The aim here is to find the share of As replaced by Sb at which AlInAsP (P3m1) has a lattice parameter c of 7.12 Å to within 0.02 Å. We address this with PBE in GPAW. Runs are available at 0, 33.3, 66.7 and 100 % and at no other settings.

Beginning at 33.3 %, we find 6.90 Å. Since the result is too low and one run alone does not show the direction, a second run followed at 0 %. It yields 6.80 Å. That step moved away from the target, so we turned around and tried 66.7 %, which yields 7.01 Å. Since the previous step had not gone far enough, we moved further in the same direction, to 100 %, which gives 7.12 Å. This is within the tolerance of the target value, so the search ends here after four runs.